For KHf2InO6 (P4/mmm), we look for the pressure that gives a minimum direct gap of 0.944 eV within 0.007 eV. The minimum direct gap is calculated with r2SCAN, using VASP. For this question, the set of allowed settings is fixed: 0, 2.5, 5 and 7.5 GPa.

The first setting tried is 0 GPa, which gives 0.850 eV.

The result of the first run, made at the edge of the range of settings, was below the target. This leaves settings on one side only. Of these, 2.5 GPa is run next, with the result 0.897 eV.

The linear estimate from the last two runs is about 5.0 GPa. At 5 GPa, the nearest available setting, the result is 0.943 eV.

This result is within the tolerance, and the search ends after three runs.

The table below lists all runs described above, in the order in which they were made.

| pressure (GPa) | minimum direct gap (eV) |
|---|---|
| 0 | 0.850 |
| 2.5 | 0.897 |
| 5 | 0.943 |